Matching the density of MnTe (zinc blende) to a target value through the biaxial strain in the (111) plane

For MnTe (zinc blende), the biaxial strain in the (111) plane giving a density of 4.970 g/cm³ (within 0.008 g/cm³) is determined by a series of PBEsol runs in GPAW. No settings other than -1.5, -0.75, 0, +0.75 and +1.5 % were considered in the runs.

The search is started at −1.5 %, which gives 5.110 g/cm³. The result is too high, and stretching a crystal usually lowers its density. The next setting is therefore 0 %, for which 5.031 g/cm³ is obtained.

A linear estimate from the last two runs places the target at about +1.16 %, so the nearest available setting, +1.5 %, is used. It gives 4.953 g/cm³. The target is enclosed by the runs at 0 % and +1.5 %. The setting +0.75 %, between them, is therefore tried, giving 4.992 g/cm³. Neither +0.75 % nor +1.5 %, adjacent among the available settings, gives a result within the tolerance, although the target of 4.970 g/cm³ lies between them. The closest result, 4.953 g/cm³, is obtained for +1.5 %. The target would be reached at about +1.17 % on a linear estimate.